## Finding the pressure that gives AlSb (zinc blende) the wanted mean nearest-neighbour distance

Goal: the pressure that brings the mean nearest-neighbour distance of AlSb (zinc blende) to 2.61 Å, within 0.01 Å. Each run is a calculation with PET-OMAD-S in UPET 0.3.1. The calculations can be set up at 0, 2, 4 and 6 GPa, and at no other settings.

The run at 0 GPa comes out at 2.67 Å. The value so far is too high. Since pressure usually brings the atoms closer together, the next run moves to 2 GPa, which gives 2.63 Å. Still short of the target in the same direction. The run at 4 GPa gives 2.61 Å. The result is within the tolerance, so no further runs are needed. The search took three runs in total.

For reference, here are all of these runs in the order they were carried out.

```
pressure (GPa)  mean nearest-neighbour distance (Å)
0                                              2.67
2                                              2.63
4                                              2.61
```